Using PBEsol in CP2K, I searched for the pressure at which NbWSi3Ge (Cm) has a mean nearest-neighbour distance of 2.6424 Å, to within 0.0020 Å. The available runs cover 0, 2, 4 and 8 GPa and nothing in between.

The first run, at 2 GPa, gives 2.6340 Å.

With the value too low, I used what is known from physics: pressure usually brings the atoms closer together. That pointed me to 0 GPa, and the run gave 2.6422 Å.

That is close enough, so no further runs were needed.